## Finding the biaxial strain in the (100) plane at which Ba2TaAlO6 (P4/mmm) reaches a target mean nearest-neighbour distance

At which biaxial strain in the (100) plane does the mean nearest-neighbour distance of Ba2TaAlO6 (P4/mmm) reach 2.1264 Å, within 0.0010 Å? We answer this with PBEsol calculations in VASP 6.6.1. The choice is limited to -2, -1, 0, +1 and +2 %. A run at a setting in between is not possible.

At +2 %, the first run gives 2.1316 Å. So far the result is too high. Because stretching a crystal usually moves its atoms apart, the next setting is +1 %. It gives 2.1298 Å. The linear estimate from the last two runs is about −0.9 %. The closest setting we can use is −1 %. There the result is 2.1154 Å. The target lies between the results at −1 % and +1 %. So we try 0 %, which lies between them. It gives 2.1266 Å. This meets the target. The search is over after four runs.